For HfTiPb2O6 (P4/mmm) we are looking for the pressure that gives a volume per atom of 13.384 Å³, with a tolerance of 0.030 Å³. The calculations use PBE in GPAW. The list of possible settings is short: 0, 2, 4 and 8 GPa. Nothing outside that list can be run.

The first run is at 0 GPa, and it gives 13.549 Å³. Here the physics tells us where to go: pressure lowers the volume per atom. Our value is too high, so we step to 4 GPa and get 13.244 Å³. If we draw a straight line through the last two points, it hits the target near 2.2 GPa. So we run at 2 GPa, the closest available setting, and get 13.392 Å³. Close enough, so no further runs are needed.